Share of Zn replaced by Cd required for a target transverse speed of sound of Zn4TeSe2S (P-42m)

The share of Zn replaced by Cd is sought at which Zn4TeSe2S (P-42m) has a transverse speed of sound of 2.34 km/s within 0.01 km/s. Each run is a Stillinger-Weber calculation in LAMMPS 22 Jul 2025. The choice of setting is restricted to 25, 50, 75 and 100 %.

A first run at 50 % yields 2.39 km/s. The result exceeds the target, and one run cannot show the way, so a run at 75 % follows. It yields 2.34 km/s. The result is within the tolerance, so the search stops here, after two runs.